r2SCAN calculations in VASP are run one candidate at a time to find which of 12 films that contain magnesium has a minimum direct gap of 2.47 eV, within 0.10 eV.

Each candidate's mean nearest-neighbour distance, known from earlier calculations, is given in the following table.

```
candidate        crystal structure    film  mean nearest-neighbour distance (Å)
NaMgSb(101)                 P4/nmm  11.8 Å                               2.9369
MgZn3CdSe5(100)               Imm2   4.1 Å                               2.4101
MgZnO2(001)               I4_1/amd   6.4 Å                               2.0982
MgZnSe2(110)                 I-42d   8.2 Å                               2.4358
MgCd2S3(010)                  Imm2  12.2 Å                               2.4597
MgSiO3(11-20)                  R3c   9.7 Å                               1.7313
CaMg2Sb2(10-11)              P-3m1  17.7 Å                               2.8866
MgZn2Se3(11-20)               P3m1   6.1 Å                               2.4215
BaMgC2O6(11-20)               R-3m   5.0 Å                               1.4932
MgS(11-20)                wurtzite  18.1 Å                               2.4167
MgZn4S5(11-20)                 R3m   7.8 Å                               2.2858
MgGeSb2(11-20)                P3m1   8.9 Å                               2.6339
```

For films that contain magnesium, earlier results indicate that the minimum direct gap is mostly smaller where the mean nearest-neighbour distance is larger, which informs the choice of candidate.

MgSiO3(11-20) is the first candidate. Its minimum direct gap is 4.35 eV.

MgZn3CdSe5(100) follows, as its mean nearest-neighbour distance of 2.4101 Å is larger and the last result was too high. The result is 2.63 eV.

From a linear estimate through the last two results, the target lies near a mean nearest-neighbour distance of 2.4732 Å. The closest remaining candidate is MgCd2S3(010), at 2.4597 Å, giving 2.49 eV.

With the target of 2.47 eV met within the tolerance, this crystal is the one that was looked for.